## Matching a target minimum direct gap within crystals that contain platinum

Task: among 11 crystals that contain platinum, find one with a minimum direct gap of 1.33 eV, within 0.10 eV. I compute one candidate at a time, using GLLB-SC in GPAW. The structures were relaxed beforehand with PBEsol.

The table gives the known mean atomic mass of every candidate.

```
candidate       structure  mean atomic mass (u)
PdPtBr4                Pc                103.52
ZrPtGe       half-Heusler                119.64
Pt4TeS7               R3m                 94.36
PtS              P4_2/mmc                113.57
HfPtSi       half-Heusler                133.89
CdPtF6               R-3m                 52.68
PdPtI4                 Pc                134.85
Li8PtO6               R-3                 23.11
HgPtF6               R-3m                 63.71
Na2PtH6             Fm-3m                 27.46
Ti4PdPt3Si4         P-43m                 82.96
```

Previous results for crystals that contain platinum link mean atomic mass and minimum direct gap. Those with a higher mean atomic mass mostly have a smaller minimum direct gap, and I choose on that basis.

Starting with Ti4PdPt3Si4: 1.45 eV. Too high. Moving to a higher mean atomic mass, the next choice is Pt4TeS7 (94.36 u), which yields 1.40 eV. So this is the one, and I stop here.